At which biaxial strain in its plane does the electron affinity of PdSeO3 (single layer) reach 4.174 eV, within 0.004 eV? Calculations with PBEsol in GPAW 26.7.0 answer this. Runs could be performed at -1.5, 0, +1.5 and +3 % and at no other settings.

A first calculation at -1.5 % gives 4.113 eV. With the first run placed at the extreme end of the range and its result too low, the search could only move in one direction. +1.5 % was therefore tried next, giving 4.175 eV. That result is within the tolerance, and no further runs were needed.